The aim is to find the strain along [0001] under uniaxial stress giving Co3Ni3Pt (R3m) a uniaxial stress of -2.26 GPa, accurate to 0.50 GPa. Each run is an EAM calculation in LAMMPS 22 Jul 2025. The set of possible runs is fixed: -2, -1, +1 and +2 %.

The search begins with a run at +2 %, giving 4.53 GPa. As more stretching needs more tensile stress, and the result so far is too high, -1 % is tried next. It yields -2.36 GPa.

This meets the target of -2.26 GPa within the tolerance, so no further runs are needed. If we interpolate between the runs, exactly -2.26 GPa corresponds to about -0.96 %.